**In search of the right strain along [001] under uniaxial stress: the uniaxial stress of TiVSi4 (Amm2)**

My question here is simple: what strain along [001] under uniaxial stress brings the uniaxial stress of TiVSi4 (Amm2) to 2.46 GPa, give or take 0.50 GPa? To find out, I ran PET-OMat-S calculations in UPET. I could only run the calculations at -3, -1.5, +1.5 and +3 %, so the answer has to come from those settings.

I started at -1.5 % and got -2.54 GPa. So far the value was too low. It is well established that more stretching needs more tensile stress, so the next setting to try was +3 %, and it gave 4.64 GPa.

The linear estimate from the last two runs is about +1.6 %. The nearest setting I can use is +1.5 %, which gives 2.45 GPa. This is within the tolerance, so the search is over.

The table below lists every run I have just described, in the order in which I carried them out.

```
strain (%),uniaxial stress (GPa)
-1.5,-2.54
3,4.64
1.5,2.45
```